Search among 10 cobalt-doped crystals for a maximum gap near the Fermi level of 0.87 eV (tolerance 0.08 eV). Each candidate run separately, PBEsol in the unnamed code. From earlier calculations, change in volume per atom is already available for each candidate:

| candidate | crystal structure | defect | change in volume (%) |
|---|---|---|---|
| MgMnCr4Se8 | F-43m | Co-doped, cell of 28 atoms | -1.57 |
| CrBO3 | R-3c | Co-doped, cell of 40 atoms | -1.28 |
| SiN2 | Pa-3 | Co-doped, cell of 48 atoms | 0.29 |
| Si13Sn | R3 | Co-doped, cell of 28 atoms | -1.71 |
| ZnAl2O4 | spinel | Co-doped, cell of 28 atoms | -0.03 |
| Al2O3 | R-3c | Co-doped, cell of 70 atoms | -0.05 |
| GaN | wurtzite | Co-doped, cell of 36 atoms | -0.13 |
| ScNiSb | half-Heusler | Co-doped, cell of 48 atoms | -0.01 |
| LiAlO2 | P4_12_12 | Co-doped, cell of 32 atoms | 0.97 |
| BaNiO3 | P6_3mc | Co-doped, cell of 30 atoms | -0.31 |

Previous results for cobalt-doped crystals: larger change in volume per atom, mostly larger maximum gap near the Fermi level. Used to order the candidates. Run 1, Co-doped LiAlO2: maximum gap near the Fermi level 1.42 eV. Above target. The next candidate, Co-doped SiN2, has a smaller change in volume per atom of 0.29 % and returns 2.25 eV. Co-doped SiN2 moved the result away from the target, against the rule of thumb. Change in volume per atom does not decide alone. Search continues. A smaller change in volume per atom is needed, and Co-doped CrBO3 (-1.28 %) is calculated next, returning 0.61 eV. Below target, so larger change in volume per atom next: Co-doped BaNiO3, change in volume per atom -0.31 %, gives 0.71 eV. To bring the result up, Co-doped GaN is calculated next, with a larger change in volume per atom of -0.13 %. It gives 0.86 eV. This is the crystal sought. Search closed.